Searching over the strain along the line at right angles to a shortest lattice vector under uniaxial stress for a wanted minimum direct gap of AlCuTe2 (single layer)

Our goal is a minimum direct gap of 0.81 eV for AlCuTe2 (single layer), within 0.03 eV, and the setting we can change is the strain along the line at right angles to a shortest lattice vector under uniaxial stress. We find it by running PBEsol calculations in FLEUR. Before we look for an answer, keep in mind that calculations can only be run at a fixed set of settings, namely 0, +1.5, +3 and +6 %.

To start, we run the calculation at +6 %. It gives 0.47 eV. With +1.5 %, the next run gives 0.95 eV. We chose this setting because the first run, made at one end of the range, gave a value that was too low, which leaves only the settings on one side.

The last two runs define a straight line, and that line reaches the target near +2.8 %. The closest setting on offer is +3 %. It gives 0.79 eV. This is within the tolerance, so we stop. In total the search needed three runs.